Calculations with the unnamed plane-wave code at the r2SCAN level were carried out candidate by candidate to find which of 13 tantalum-doped crystals that contain oxygen has a change in volume per atom of 2.5 % within 0.1 %. The distance to the site's neighbours of each candidate is known from earlier calculations and is listed in the following table.

| candidate | crystal structure | defect | mean distance to neighbours (Å) |
|---|---|---|---|
| Sr2Ti3O8 | C2/m | Ta-doped, cell of 26 atoms | 2.01 |
| SnO2 | Pa-3 | Ta-doped, cell of 24 atoms | 2.02 |
| IrWO5 | Amm2 | Ta-doped, cell of 28 atoms | 1.98 |
| ThGeO4 | I4_1/amd | Ta-doped, cell of 36 atoms | 2.24 |
| CaMoO4 | I4_1/a | Ta-doped, cell of 48 atoms | 1.86 |
| Y2O3 | C2/m | Ta-doped, cell of 45 atoms | 2.30 |
| ZnSnO3 | R-3 | Ta-doped, cell of 40 atoms | 2.01 |
| Ge2SnO6 | C2 | Ta-doped, cell of 36 atoms | 1.85 |
| BaNb4O6 | P4/mmm | Ta-doped, cell of 33 atoms | 2.07 |
| GeO2 | P4_2/mnm | Ta-doped, cell of 48 atoms | 1.98 |
| W3MoO12 | P4 | Ta-doped, cell of 32 atoms | 1.92 |
| Ba2Nb5O9 | P4/mmm | Ta-doped, cell of 32 atoms | 2.08 |
| Ba2TiRuO6 | Fm-3m | Ta-doped, cell of 40 atoms | 1.98 |

Among tantalum-doped crystals that contain oxygen, a larger distance to the site's neighbours has mostly gone with a smaller change in volume per atom in earlier results, and the choice of candidates is guided by this.

Calculated first, Ta-doped Y2O3 has a change in volume per atom of −0.9 %.

With the result below the target, we turned to Ta-doped BaNb4O6, whose distance to the site's neighbours of 2.07 Å is smaller, and found −0.1 %.

The value lies below the target, and the next candidate, Ta-doped CaMoO4, has a smaller distance to the site's neighbours of 1.86 Å. It yields 0.0 %.

Being too low, this led us to a candidate with a smaller distance to the site's neighbours, namely Ta-doped Ge2SnO6 (1.85 Å), for which the calculation gives 2.5 %.

As this value agrees with 2.5 % within the tolerance, this is the crystal sought, and the search ends here.